**Target minimum direct gap of Al5GaP6 (Cm): scan over biaxial strain in the (100) plane**

We searched for the biaxial strain in the (100) plane that brought the minimum direct gap of Al5GaP6 (Cm) to 1.76 eV, within 0.02 eV, using PBEsol calculations in VASP. Only the settings 0, +1, +2 and +3 % were accessible to the calculations.

Starting at +2 %, the calculation returned 1.62 eV.

The value was below the target. Since a single run gave no direction, we tried +3 % next, which gave 1.48 eV.

A straight line through the last two runs reached the target at about +1.0 %. The nearest available setting was +1 %, which gave 1.76 eV.

This was close enough to the target, and we stopped the search at that point.